Which of the crystals that contain sulfur has the wanted band gap?

The question here is which of 11 crystals that contain sulfur reaches a band gap of 2.460 eV, give or take 0.100 eV. We calculated the band gap one candidate at a time, using HSE06 in VASP. For every candidate the mean atomic mass is already known, and we list it here.

| candidate | structure | mean atomic mass (u) |
|---|---|---|
| Cd3Hg2SeS4 | I-4m2 | 94.6 |
| Sr2Cu2SeSF2 | P4mm | 56.4 |
| Mg2AlAgS4 | I-4 | 39.0 |
| ZnBeS2 | I-42d | 34.6 |
| GeS2 | P3_121 | 45.6 |
| MgHgS2 | Cm | 72.3 |
| GaInS3 | Cc | 56.1 |
| In6Te2SeS12 | I4/m | 67.0 |
| Cu2SiSeS2 | Imm2 | 49.7 |
| Al2TeS | P4/mmm | 53.4 |
| MgS | zinc blende | 28.2 |

For crystals that contain sulfur, a higher mean atomic mass usually goes along with a smaller band gap, based on earlier results. This helped us choose the next candidate.

For MgS, our first candidate, we get a band gap of 4.543 eV. The value is above the target, so we picked Sr2Cu2SeSF2, which has a higher mean atomic mass (56.4 u). Its result is 2.604 eV. This is higher than we want, so we went to In6Te2SeS12, whose mean atomic mass of 67.0 u is higher. We get 2.432 eV. This matches 2.460 eV within the tolerance, so the search is over.